Screening crystals that contain nitrogen by effective electron mass

This part of the data set looks for a crystal among 11 crystals that contain nitrogen whose effective electron mass is 0.397 mₑ, to within 0.010 mₑ. Candidates are calculated one after the other with revPBE in Quantum ESPRESSO 7.5. The geometries come from an earlier relaxation with PBEsol and were kept as they were for the present calculations.

For each candidate, the band gap is already available from earlier calculations and is collected in the table that follows.

| candidate | structure | band gap (eV) |
|---|---|---|
| B6PN5 | R3 | 3.7 |
| SiGe5N8 | R-3m | 2.3 |
| ScN | P6_3/mmc | 0.5 |
| Al2GaB2N5 | R3m | 2.8 |
| YSc2InN4 | I4/mmm | 0.7 |
| Ga5InN6 | Cm | 1.4 |
| LiPN2 | I-42d | 3.9 |
| Al2InB2N5 | R3m | 1.0 |
| AlGaB2N4 | P3m1 | 3.0 |
| YGa5N6 | Cm | 1.7 |
| YAl2GaN4 | P-42m | 2.0 |

Earlier results for crystals that contain nitrogen show that those with a larger band gap mostly have a larger effective electron mass, and this guided the choice of candidates.

The search starts with YGa5N6, whose effective electron mass comes out at 0.187 mₑ. To bring the value up, the search turns to AlGaB2N4, which has a larger band gap of 3.0 eV. Its result is 0.729 mₑ. The last two results, joined by a straight line, point to a band gap of about 2.2 eV. Since SiGe5N8 comes nearest among those left, with 2.3 eV, it is calculated next and gives 0.400 mₑ. This crystal is therefore the one the search was looking for, found after three runs.